Which of 14 crystals that contain cobalt has a mean nearest-neighbour distance of 2.5132 Å, within 0.0200 Å? We calculated the mean nearest-neighbour distance for one candidate at a time with PET-OMat-S in UPET. For all candidates the mean atomic mass is already available:

```
candidate   structure  mean atomic mass (u)
In2CoF4        I4/mmm                  52.1
Fe4Co            Fmmm                  56.5
Co3Ru           P-6m2                  69.5
MnCoNi2          Pmmm                  57.8
Co6SiGe2          P-6                  58.5
TaNbCoRu5        Pmm2                 104.8
FeCo3Ni2         P3m1                  58.3
TiCo6SiGe5       P6mm                  61.0
FeCo2SnC       P4/mmm                  60.9
Co3Ni2Si10       C2/m                  38.3
FeCoSb4          P2/m                 100.3
FeCoPt2          Cmmm                 126.2
V12FeCoNi2       Fm-3                  52.7
AlCoNi2          R-3m                  50.8
```

For crystals that contain cobalt, earlier results show that a higher mean atomic mass mostly goes with a larger mean nearest-neighbour distance. The choice of candidate follows this.

The search starts with V12FeCoNi2, giving 2.3843 Å.

Since the value falls short, we chose Co3Ru, with a higher mean atomic mass of 69.5 u, and obtained 2.4880 Å.

That is too low, so next is a crystal with a higher mean atomic mass: FeCoSb4, at 100.3 u. It gives 2.5576 Å.

The closest result was 2.4880 Å, obtained for Co3Ru. That is not close enough, as the results and the guiding rule indicate a mean atomic mass between 69.5 u and 100.3 u, and no candidate left untried lies in that range. The search therefore closes without a result.